## A search among crystals of space group R-3c for a given degree of spin polarisation near the Fermi level

Among 11 crystals of space group R-3c, we look for a degree of spin polarisation near the Fermi level of 68.5 %, within 3.0 %, and run PBEsol in VASP on one candidate at a time. The following table collects the mean nearest-neighbour distance of the candidates, taken from earlier calculations.

```
candidate  mean nearest-neighbour distance (Å)
TiBO3                                     1.52
NiCl3                                     2.27
ScTiO3                                    2.00
MnBO3                                     1.51
YFeO3                                     1.98
LaNiO3                                    2.02
Fe2O3                                     1.87
VBO3                                      1.51
Cu2Br3                                    2.56
FeCO3                                     1.46
YTiO3                                     2.04
```

Among crystals of space group R-3c, a larger mean nearest-neighbour distance mostly goes with a lower degree of spin polarisation near the Fermi level, according to earlier results. The search uses this to pick the next candidate.

Our first calculation, on NiCl3, returns 2.8 %. The result falls short of the target. We therefore pick TiBO3, whose mean nearest-neighbour distance is smaller at 1.52 Å, and obtain 100.0 %. A linear estimate from the last two results suggests a mean nearest-neighbour distance of about 1.76 Å. Among those left, Fe2O3 is closest with 1.87 Å. Its result is 98.5 %. Too high. The next candidate, YTiO3, has a larger mean nearest-neighbour distance (2.04 Å) and yields 67.4 %. It is the crystal the search is after, so no further candidate is checked.